We looked for the biaxial strain in the (001) plane that brings the volume per atom of TaIrSi2 (Pmn2_1) to 14.676 Å³, with a tolerance of 0.050 Å³, using PBE in VASP. The calculations could be done at -3, -1.5, 0, +1.5 and +3 % only.

The run at -1.5 % comes out at 14.305 Å³. So far the value is too low. We know that stretching a crystal usually gives it more volume, so the next step was +1.5 %, which gave 14.767 Å³. With the target between the values at -1.5 % and +1.5 %, the obvious next step is 0 %, which lies in between: 14.530 Å³. So the search ends without a match. The results for the neighbouring settings 0 % and +1.5 % bracket 14.676 Å³, but both are outside the tolerance. We report +1.5 %, which is closest with 14.767 Å³. A straight-line estimate between the two gives about +0.9 %.